The target is a volume per atom of 25.68 Å³ for CdZnS2 (P-4m2), with a tolerance of 0.20 Å³, and the setting to be varied is the share of S replaced by Se. The calculations are done with PET-OMat-S in UPET 0.3.1. For this question, the available settings are 0, 25, 50, 75 and 100 %. Runs at any setting in between cannot be made.

The first calculation, at 0 %, gives 23.02 Å³. The search began at one of the two extreme settings, and the value obtained there was too low. This leaves only the settings on a single side as options, and 25 % was run next. It gave 23.88 Å³. A straight line through the last two results reaches the target at about 77 %. The nearest available setting is 75 %, which gives 25.68 Å³. This is close enough to the target to end the search, which took three runs in total.